The goal is a formation energy of -3.0425 eV/atom, with a tolerance of 0.0900 eV/atom. We go through 14 crystals of four elements one at a time and calculate the formation energy with BEEF-vdW in VASP 6.6.1.

The table below collects the volume per atom of the candidates from earlier calculations.

```
candidate    structure  volume per atom (Å³)
Mg2Al2Te2S3      P-3m1                25.331
Y2CuAgO4         P-3m1                16.493
ZrTaVN3            P-6                11.253
Cu4SiGeTe6          Cm                27.951
Ti2TaPd3Ge3       Amm2                16.057
VMoSi2Ge2         Aem2                14.138
Sr2NbAlO6        Fm-3m                12.176
V2Mo2Si7Ge          Cm                13.396
Ti2FeCoSb2         R3m                17.434
Ni4WMo3O16          C2                10.955
Sr2SiGeO6         Pmma                10.825
ZnCu2GeTe4         I-4                28.867
ScTaPb2O6        Fm-3m                13.911
WMo2Te4Se2        P3m1                25.958
```

The search draws on earlier results for crystals of four elements, which show that a larger volume per atom mostly comes with a higher formation energy. A calculation on Y2CuAgO4 opens the search and returns -2.4335 eV/atom. Since the value is too high, the next choice is Sr2NbAlO6, with a smaller volume per atom of 12.176 Å³. The calculation returns -3.0914 eV/atom. With this result, the crystal matches the target, and the search finishes.